## In4Au (C2/m): the biaxial strain in the (100) plane that gives a wanted volume per atom

At which biaxial strain in the (100) plane does the volume per atom of In4Au (C2/m) reach 24.130 Å³, within 0.030 Å³? Calculations with PBEsol in GPAW answer this. We can run at -1, 0, +1 and +2 % and at no other setting.

Starting at 0 %, we obtain 23.812 Å³. +2 % is run next, because the value is too low and stretching a crystal usually gives it more volume. It gives 24.145 Å³. That matches 24.130 Å³ within tolerance, so the search stops here, after two runs.